Selecting among crystals that contain antimony by minimum direct gap

Using r2SCAN in VASP, we calculate the minimum direct gap of 13 crystals that contain antimony one by one until a value of 1.03 eV, within 0.10 eV, is found. The calculations start from structures previously relaxed with LDA.

The mean atomic mass, known beforehand for all candidates, is given in the table below.

```
candidate,structure,mean atomic mass (u)
IrSbS,Pmn2_1,115.3
Al5InSb6,P31m,81.7
CdSb,Pbca,117.1
Li2TaSbO6,R3,41.3
WSb2O6,Aea2,58.2
B3SbAsP,P3m1,43.3
AlGa2Sb3,P3m1,88.6
Na3TaSb2O9,P-3m1,42.5
Ga5SbAs2P2,R3m,68.2
Al4Sb2AsP,Ama2,57.2
Al2InBSb4,Pm,83.3
Al6Sb2As3P,Pmm2,55.1
K3Sb,P6_3/mmc,59.8
```

Earlier results for crystals that contain antimony show that those with a higher mean atomic mass mostly have a smaller minimum direct gap. This guides the choice of candidates. AlGa2Sb3 is calculated first and gives a minimum direct gap of 0.81 eV. This is below the target, so a crystal with a lower mean atomic mass is next: Al2InBSb4, with 83.3 u. It gives 0.27 eV. The result for Al2InBSb4 moved away from the target, against the rule of thumb, so the mean atomic mass is not the only factor. The search continues. Since the result falls short of the target, the next candidate has a lower mean atomic mass. This is Ga5SbAs2P2 (68.2 u), which gives 0.20 eV. The value for Ga5SbAs2P2 lies further from the target than expected from the mean atomic mass. This shows that the mean atomic mass is not all that counts. The search proceeds. Being below the target, the result calls for a lower mean atomic mass. The next candidate, B3SbAsP at 43.3 u, gives 1.71 eV. A straight line through the last two results puts the target at a mean atomic mass of about 54.5 u. Of the remaining candidates, Al6Sb2As3P comes nearest (55.1 u), and it gives 1.12 eV. With a result matching 1.03 eV, this crystal is the one sought, identified after five runs.